The search looks among 14 crystals that contain zinc for one with a maximum zone-centre phonon frequency without LO shift of 392.4 cm⁻¹, within 20.0 cm⁻¹. Each candidate is calculated in turn with PBEsol in the unnamed plane-wave code.

For each candidate, the bulk modulus was calculated earlier. These values appear below.

```
candidate,structure,bulk modulus (GPa)
NaZnP,P6_3mc,41.8
HfZnO3,R-3,168.8
ZnGaAu,half-Heusler,96.9
Zn2Ni6C,Fm-3m,212.0
LiZnGe,P6_3mc,58.0
Mg2Zn3SeS4,R3m,66.0
ZnAlSbSe,R3m,54.8
ZnCd4Te3Se2,R3m,46.4
Zn2SiGeAs4,I-4,71.6
ZnSiO3,R-3,204.3
BaZn3Ga,I4mm,52.9
Ac2ZnPb,Heusler,46.5
TiZn2,cubic Laves,121.5
ZnHgSeS,Pmm2,62.9
```

In crystals that contain zinc, the bulk modulus and the maximum zone-centre phonon frequency without LO shift mostly rise together, as earlier results show. Those with a higher bulk modulus thus tend to have a higher maximum zone-centre phonon frequency without LO shift. This guided the search.

1. The first calculation, for NaZnP, gives 335.5 cm⁻¹.
2. The result is too low. The next crystal, LiZnGe, has a higher bulk modulus of 58.0 GPa. It yields 321.8 cm⁻¹.
3. The value for LiZnGe moved away from the target, against expectation. The bulk modulus is therefore not the whole story. The search goes on. Since the value is too low, the next candidate should have a higher bulk modulus. We choose Zn2SiGeAs4 (71.6 GPa), which gives 378.7 cm⁻¹.

This crystal is the one sought. The search needed three runs in total.